To find the pressure giving ZrH2 (I4/mmm) a basal-plane phonon-limited resistivity at 300 K of 11.7 μΩ cm (tolerance 0.2 μΩ cm), a series of r2SCAN calculations was carried out in the unnamed plane-wave code. Calculations are available only at 0, 4, 8 and 16 GPa.

The first run, at 0 GPa, gives 14.7 μΩ cm.

A value above the target from the first run, taken at an end of the range, leaves only one direction open. Next in that direction is 8 GPa, with a result of 11.7 μΩ cm.

The run at 8 GPa gives 11.7 μΩ cm, which meets the target of 11.7 μΩ cm. This took two runs in all.